The task: among 13 crystals of space group R3m that contain tellurium, find a crystal with a formation energy of -0.1758 eV/atom, within 0.0100 eV/atom. UPET with PET-OMat-S+D3(BJ) calculates one candidate after another.

Earlier calculations give the mean nearest-neighbour distance of each candidate, as the following table lists.

| candidate | mean nearest-neighbour distance (Å) |
|---|---|
| HgCdTe2 | 2.83 |
| In2TeSe | 2.76 |
| InBi3Te3Se3 | 2.96 |
| InSbTe2S | 2.85 |
| Al4TeSe2S | 2.47 |
| HgZnTe2 | 2.71 |
| ScSb3Te3Se3 | 2.88 |
| MnBiSbTe4 | 2.95 |
| Al2TeSe | 2.55 |
| Ga2TeSe | 2.52 |
| ScAsTeSe2 | 2.72 |
| Sb2TeSe2 | 2.91 |
| LiInTe2 | 2.70 |

The choice follows a trend from earlier results for crystals of space group R3m that contain tellurium: those with a larger mean nearest-neighbour distance mostly have a higher formation energy. The search starts with In2TeSe, whose formation energy comes out as -0.3722 eV/atom. This is too low, so the next candidate has a larger mean nearest-neighbour distance: MnBiSbTe4, with 2.95 Å. It gives -0.1732 eV/atom. The crystal thus fulfils the condition, and the search ends after two runs.